**Finding the pressure at which MgHgPb3Te5 (R3m) reaches a target density**

Here the task is to tune the pressure until the density of MgHgPb3Te5 (R3m) is 7.353 g/cm³, within 0.050 g/cm³. The runs are done with revPBE in SIESTA 5.4.2. Keep in mind that runs exist for 0, 2, 4 and 6 GPa only.

Starting at 2 GPa, we obtain 7.717 g/cm³. At this point the result is too high, and pressure raises the density. The search therefore continues with 0 GPa, which yields 7.369 g/cm³. That is close enough to the target of 7.353 g/cm³, and we stop after two runs.